To find the biaxial strain in the (0001) plane for which the static permittivity of MgGeN2 (R-3m) equals 20.56 within 0.30, we run a series of PBEsol calculations in VASP. We can run calculations at -2, -1, 0, +1 and +2 %, and at no other settings.

A first calculation at 0 % yields 21.86. This is too high, and a single run does not show which way to go, so a second run follows at -2 %. It gives 19.15.

A linear estimate from the last two results puts the target near -1.0 %. We therefore run at -1 %, the closest available setting, and obtain 20.41. The result falls within the tolerance, which completes the search in three runs.